The question addressed here is at which strain along a shortest lattice vector under uniaxial stress the band gap of GaSe (single layer) reaches 2.497 eV, within 0.009 eV, and calculations with GPAW at the HSE06@PBE level are used to answer it. All crystals were first relaxed at the PBE level, and these structures were then used throughout. Calculations are available only at -1, -0.5, 0, +0.5 and +1 %, so the answer has to be drawn from these settings.

Starting at 0 %, one obtains 2.592 eV. Being too high, the value calls for a second run to find the direction, and at +0.5 % this yields 2.545 eV. A straight line through the last two runs reaches the target at about +1.01 %, and the nearest available setting, +1 %, gives 2.496 eV. The result is therefore close enough to the target, and the search concluded after three runs.

All of the runs mentioned in this section appear in the table below, listed in the order they were performed.

| strain (%) | band gap (eV) |
|---|---|
| 0 | 2.592 |
| 0.5 | 2.545 |
| 1 | 2.496 |